### Tuning of GdYN2 (P-6m2) toward a target density by means of the pressure

Runs at different values of the pressure were performed with PET-OMat-S in UPET 0.3.1 in order to bring the density of GdYN2 (P-6m2) to 6.5 g/cm³, within 0.1 g/cm³. Runs can be carried out at 0, 5, 10 and 15 GPa and at no other settings.

The initial run is performed at 5 GPa and gives 6.7 g/cm³. Because pressure raises the density, and the current value is too high, the search was moved to 0 GPa. There, 6.4 g/cm³ was obtained. This is within the tolerance of the target, 6.5 g/cm³, and the search was ended after two runs.